Among 10 crystals that contain chlorine, we look for an effective electron mass of 0.39 mₑ, allowing a tolerance of 0.01 mₑ. The effective electron mass is computed with WC in FLEUR, one candidate at a time. Relaxation of the crystal structures had been carried out earlier, with PBE.

As a starting point, the table below gives the minimum direct gap of each candidate, taken from earlier calculations.

| candidate | structure | minimum direct gap (eV) |
|---|---|---|
| LaClO | P4/nmm | 3.989 |
| Cs2AgAsCl6 | Fm-3m | 2.245 |
| Li2HCl | P4/mbm | 2.911 |
| Na2HCl | P4/mbm | 3.243 |
| Tl3Br2Cl | P-6m2 | 2.013 |
| CsKICl | R3m | 3.790 |
| Na3Li2Cl5 | C2/m | 5.148 |
| AgCl | rock salt | 2.746 |
| Pb2SbCl | P3m1 | 0.711 |
| PbClF | P4/nmm | 3.317 |

For crystals that contain chlorine, earlier results indicate that the effective electron mass is mostly larger when the minimum direct gap is larger. The search makes use of this.

For Na3Li2Cl5, the first candidate, the effective electron mass comes out as 0.42 mₑ. Because this is too high, the search moves to CsKICl, a crystal with a smaller minimum direct gap of 3.790 eV. Its result is 0.39 mₑ. This value agrees with the target of 0.39 mₑ within the tolerance, so this crystal is the one looked for.